9 films with (001) faces that contain oxygen. Looking for an electron affinity of 5.476 eV (within 0.100 eV). One calculation per candidate, PBEsol in Quantum ESPRESSO 7.5. Earlier calculations give the band gap of each candidate. They are listed below.

\begin{tabular}{lrrr}
\hline
candidate & crystal structure & film & band gap (eV) \\
\hline
BeO(001) & P4\_2/mnm & 8.1 Å & 5.5 \\
SrMgO2(001) & Pnma & 10.8 Å & 2.9 \\
Al2Ge2O7(001) & C2/c & 9.1 Å & 3.4 \\
SiGeO4(001) & P-42\_1m & 11.1 Å & 1.0 \\
NaBrO3(001) & P2\_13 & 6.7 Å & 4.4 \\
MgZnO2(001) & – & 8 Å, Zn at the surface & 1.4 \\
YTaO4(001) & P2\_1 & 5.3 Å & 2.5 \\
Te3Se2O10(001) & – & 9 Å, Se at the surface & 2.3 \\
MgSiO3(001) & C2/c & 7.4 Å & 3.1 \\
\hline
\end{tabular}

We pick using a trend seen before in films with (001) faces that contain oxygen. Those with a larger band gap mostly have a smaller electron affinity. The trend is not assumed beyond films with (001) faces that contain oxygen.

1. First calculation, Al2Ge2O7(001): 4.540 eV.
2. This is below the target, so a crystal with a smaller band gap is next: YTaO4(001), with 2.5 eV. It gives 1.115 eV.
3. Result for YTaO4(001) went the wrong way. Band gap alone does not decide it. Continuing. Under target, so smaller band gap next. Candidate SiGeO4(001), band gap 1.0 eV. Result: 5.471 eV.

This is the one. We stop here.